### Matching a target mean nearest-neighbour distance within a set of crystals that contain platinum

Using vdW-DF3-opt2 in Quantum ESPRESSO, we work through 13 crystals that contain platinum, one at a time, in search of a mean nearest-neighbour distance of 2.7562 Å within 0.0300 Å. The mean atomic mass of each candidate is already known and appears in the following table.

```
candidate              mean atomic mass (u)
AlPt3 (Cu3Au type)                      153
VPdPt (Pmmn)                            117
Co2CuPtO4 (P2/m)                         55
PtIrSi (half-Heusler)                   138
Ti2NiPtGe2 (P-4m2)                       82
NiPt (CsCl type)                        127
CoPtO2 (R-3m)                            72
PtMo (Pmma)                             146
TiAlPt2 (P4/mmm)                        116
Co2CuPtO4 (P2/c)                         55
VPdPt (Pmmm)                            117
Pt2TeSe2S (P3m1)                        118
PdPtSi (half-Heusler)                   110
```

Among crystals that contain platinum, a higher mean atomic mass mostly goes with a larger mean nearest-neighbour distance, according to earlier results. The search uses this to pick the next candidate.

We begin with Co2CuPtO4 (P2/m), which gives 1.9067 Å.

To bring the result up, we take a crystal with a higher mean atomic mass, namely PtIrSi at 138 u. Its result is 2.4477 Å.

The value falls short of the target, so we move to AlPt3, whose mean atomic mass of 153 u is higher. It gives 2.7584 Å.

The result matches the target within the tolerance, which identifies this crystal as the one sought.